Which of the crystals of space group P-62m has the density of states near the Fermi level I am after

Question for this entry: which of the 11 crystals of space group P-62m reaches a density of states near the Fermi level of 0.74 states/eV per atom (within 0.03 states/eV per atom)? Each candidate gets its own rSCAN calculation in VASP. Before these runs, the structures were relaxed with r2SCAN. I list the known mean atomic mass of every candidate here:

| candidate | mean atomic mass (u) |
|---|---|
| HfAgSn | 135.0 |
| ScHf5 | 156.2 |
| ZrRuAs | 89.1 |
| Ta2NbN3 | 82.8 |
| Ta2NbP3 | 91.3 |
| Hf5Cd | 167.5 |
| LiHf5 | 149.9 |
| Hf5Ta | 178.9 |
| ScAgSn | 90.5 |
| Ta2NbC3 | 81.8 |
| TiCrP | 43.6 |

Earlier results for crystals of space group P-62m show that those with a higher mean atomic mass mostly have a higher density of states near the Fermi level. I use this to choose the next candidate. For Ta2NbN3, the first candidate, the result is 0.11 states/eV per atom. That falls short, so I went to a higher mean atomic mass with Hf5Ta (178.9 u): 1.02 states/eV per atom. The last two results point, along a straight line, to a mean atomic mass near 149.3 u. I ran LiHf5, whose mean atomic mass is 149.9 u, and got 1.07 states/eV per atom. I expected LiHf5 to come closer, but it moved away. The mean atomic mass does not tell the whole story. To bring the value down I chose Ta2NbP3, whose mean atomic mass of 91.3 u is lower. Its result is 0.34 states/eV per atom. Linear estimate: mean atomic mass about 123.4 u. Nearest remaining: HfAgSn, 135.0 u. Result: 0.76 states/eV per atom. This is within tolerance, so the search ends here after five runs.